Search among crystals that contain barium for a given minimum direct gap

Using r2SCAN in the unnamed code, candidates from 13 crystals that contain barium are calculated in turn to find a minimum direct gap of 4.12 eV, within 0.08 eV.

Each candidate and its formation energy, computed earlier:

```
candidate              formation energy (eV/atom)
BaSn2PbO6 (Amm2)                           -2.011
BaTa2Al2Pb3O12 (I4mm)                      -2.635
BaInBO3F2 (P-62c)                          -2.933
BaZrO3 (I4/mcm)                            -3.600
BaS (P6_3/mmc)                             -2.312
BaMgC4 (Cmmm)                               0.187
BaSrZrHfO6 (F-43m)                         -3.601
Ba4Zr3SnO12 (P4/mmm)                       -3.320
Ba2NaTa3O10 (P4/mmm)                       -3.089
Ba2TaAlO6 (Fm-3m)                          -3.299
Ba2SrCaLi4Bi4 (C2/m)                       -1.006
BaSrZrHfO6 (Pmmm)                          -3.602
BaTiO3 (P4mm)                              -3.410
```

Guide for the choice: in earlier results for crystals that contain barium, formation energy and minimum direct gap mostly move in opposite directions, a higher formation energy with a smaller minimum direct gap.

BaZrO3 is calculated first and gives 3.74 eV. To raise the result, the next crystal has a lower formation energy: BaSrZrHfO6 (Pmmm), at -3.602 eV/atom. Its calculation gives 4.05 eV. This is the crystal sought, and the search ends.